Calculations (PBEsol, VASP 6.6.1) are used to find at which pressure the volume per atom of YNiSb (half-Heusler) equals 20.24 Å³, to within 0.04 Å³. Only the settings 0, 1.5, 3 and 4.5 GPa are available for calculation.

A first run at 0 GPa gives 20.55 Å³.

Result so far: too high. It is known that pressure lowers the volume per atom. Accordingly, 1.5 GPa was run next and gave 20.26 Å³.

This is within the tolerance, and the search ends.